## Choosing the strain along [11-20] under uniaxial stress that gives YScIn2N4 (R-3m) its target maximum zone-centre phonon frequency without LO shift

The maximum zone-centre phonon frequency without LO shift of YScIn2N4 (R-3m) is to be brought to 596 cm⁻¹, within 1 cm⁻¹, by choosing the strain along [11-20] under uniaxial stress. Each run is an r2SCAN calculation in the unnamed code. The runs are restricted to -4.5, -3, -1.5 and 0 %, and no other settings are available.

We start at -3 % and obtain 613 cm⁻¹.

The result is too high. To find the direction a second run is needed: at 0 % it gives 596 cm⁻¹.

This falls within the tolerance, which ends the search.